To identify, among 8 crystals of space group R-3m that contain oxygen, a crystal with a bulk modulus of 251 GPa to within 2 GPa, MACE-MPA-0 calculations in MACE 0.3.16 are carried out for one candidate after another.

The table below lists the formation energy of each candidate, taken from calculations carried out previously.

```
candidate,formation energy (eV/atom)
AuAsO2,-0.5682
AuPO2,-0.4451
LaZnPO,-1.9773
SrCaO2,-2.9465
AlInCu2O4,-1.6441
AuSbO2,-0.7386
Zn2PdPtO4,-0.8974
Zr2HfNbO8,-3.2589
```

Earlier results for crystals of space group R-3m that contain oxygen show that those with a higher formation energy mostly have a lower bulk modulus, and this guides the choice of candidate.

First in line is SrCaO2, with a calculated bulk modulus of 92 GPa. Being too low, the result points towards a lower formation energy. The choice falls on Zr2HfNbO8 (-3.2589 eV/atom), which gives 252 GPa. This crystal therefore meets the requirement, and the search is complete.